We're looking through 10 films that contain caesium for a surface energy of 0.750 J/m², with a tolerance of 0.020 J/m². The surface energy of each candidate is calculated with PBE in GPAW as we go. We can write down the mean nearest-neighbour distance for each candidate, since earlier calculations already give it:

| candidate | crystal structure | film | mean nearest-neighbour distance (Å) |
|---|---|---|---|
| CsPbBr3(010) | Pnma | 9.3 Å | 3.004 |
| Cs2PbCl6(110) | Fm-3m | 15.3 Å | 2.819 |
| CsRbI2(11-20) | R-3m | 13.5 Å | 3.712 |
| CsRbGa2S4(100) | C2 | 17.7 Å | 2.596 |
| Cs2Ni3Se4(110) | Fmmm | 8.1 Å | 2.595 |
| CsCl(001) | rock salt | 7.1 Å | 3.452 |
| CsMn2P2(101) | I4/mmm | 11.1 Å | 2.510 |
| CsRbLu2Se4(010) | C2/m | 6.3 Å | 2.939 |
| Cs3NbAl2C3(10-10) | P-62m | 5.4 Å | 2.388 |
| CsRbClF(110) | P4mm | 12.6 Å | 2.861 |

So for films that contain caesium, earlier results say the mean nearest-neighbour distance and the surface energy mostly move in opposite directions. A larger mean nearest-neighbour distance tends to mean a lower surface energy, and we pick on that basis. The search opens with CsRbLu2Se4(010), with a surface energy of 0.508 J/m². The result lies below the target. The next candidate therefore has a smaller mean nearest-neighbour distance, namely CsMn2P2(101) at 2.510 Å, and gives 0.762 J/m². So the search is over, since this crystal is the one being looked for.